Finding the share of P replaced by As that gives AlIn4SbP4 (I-4) the wanted band gap

Using PBEsol+D3 in SIESTA, we look for the share of P replaced by As at which the band gap of AlIn4SbP4 (I-4) equals 0.90 eV to within 0.04 eV. Keep in mind that calculations are available only at 0, 25, 50, 75 and 100 %, so the answer has to be one of these settings.

At 75 %, the first calculation yields 0.31 eV. The value is below the target. With only one point we cannot yet tell the direction, so we try 50 %, which gives 0.48 eV. Since the last step helped but did not reach the target, we push on to 25 % and get 0.69 eV. The last step went the right way but not far enough, so we go further, to 0 %. This gives 0.91 eV. The result lies within the tolerance, and we are done.